Search over share of S replaced by Te for a target mean nearest-neighbour distance in WMoS4 (single layer)

For WMoS4 (single layer), the share of S replaced by Te was sought at which the mean nearest-neighbour distance equalled 2.38 Å to within 0.02 Å. All runs used Stillinger-Weber in LAMMPS. No runs could be made outside the settings 0, 25, 50, 75 and 100 %.

A first calculation at 100 % returned 2.73 Å.

Since the first run was already at the limit of the range and gave too high a value, the remaining settings all lay in one direction. 50 % was selected next. Result: 2.51 Å.

A straight line through the last two runs reached the target at about 20 %. The nearest available setting was 25 %, which gave 2.44 Å.

The last two runs, joined by a straight line, indicated about 4 %. At 0 %, the closest available, the result was 2.38 Å.

The result met the target of 2.38 Å within the tolerance, so no further runs were made.

A complete log of the runs, in order of execution, follows.

| share replaced (%) | mean nearest-neighbour distance (Å) |
|---|---|
| 100 | 2.73 |
| 50 | 2.51 |
| 25 | 2.44 |
| 0 | 2.38 |